**Tuning the lattice parameter a of SrHfO3 (R3m) by pressure**

The question is at which pressure the lattice parameter a of SrHfO3 (R3m) reaches 5.6928 Å, within 0.0090 Å. I answer it with PBEsol calculations in VASP. For this check, calculations are possible at 0, 5, 10 and 20 GPa only, and I cannot add intermediate settings.

At 0 GPa the result is 5.7896 Å.

The value so far is too high. Since pressure usually shortens the lattice parameters, I moved to 5 GPa, which gave 5.7405 Å.

A straight line through the last two runs reaches the target at about 9.9 GPa. The nearest available setting is 10 GPa, which gives 5.6950 Å.

This is close enough to the target of 5.6928 Å, and the search ends after three runs.